## Crystals of three elements: search for a prescribed maximum zone-centre phonon frequency without LO shift

Calculations with PBE in VASP are carried out on 15 crystals of three elements, one at a time, to find one with a maximum zone-centre phonon frequency without LO shift of 90 cm⁻¹, within 20 cm⁻¹. The following table gives the mean nearest-neighbour distance of each candidate, taken from previous calculations.

| candidate | structure | mean nearest-neighbour distance (Å) |
|---|---|---|
| AlGaO3 | R-3 | 1.90 |
| CaPbS2 | P4/mmm | 2.94 |
| VRuSi2 | P4/mmm | 2.55 |
| Ba2Cl2O | Cmmm | 2.88 |
| SiPbC2 | P3m1 | 2.03 |
| Fe3RuSi4 | R3 | 2.30 |
| AlInTe3 | P6_3/mmc | 2.82 |
| HfGeO4 | Pnc2 | 1.89 |
| ScInSn2 | Heusler | 3.23 |
| ScGa3O6 | P-3m1 | 1.98 |
| ZrHfN2 | P-6m2 | 2.28 |
| BaGeO3 | cubic perovskite | 2.16 |
| BaSb2O6 | P-31m | 2.11 |
| TaAgS3 | R3c | 2.36 |
| Al2PN | Pmc2_1 | 2.04 |

The selection of candidates is guided by earlier results for crystals of three elements, in which a larger mean nearest-neighbour distance mostly goes with a lower maximum zone-centre phonon frequency without LO shift.

The first candidate is AlGaO3, whose maximum zone-centre phonon frequency without LO shift comes out as 685 cm⁻¹. As the result is too high, a candidate with a larger mean nearest-neighbour distance is taken next. For CaPbS2 (2.94 Å), the calculation gives 176 cm⁻¹. Fitting a straight line to the last two points gives a mean nearest-neighbour distance of roughly 3.12 Å for the target. Among the candidates left, ScInSn2, with 3.23 Å, is closest. Its result is 100 cm⁻¹. This crystal meets the criterion, and no further candidates need to be examined.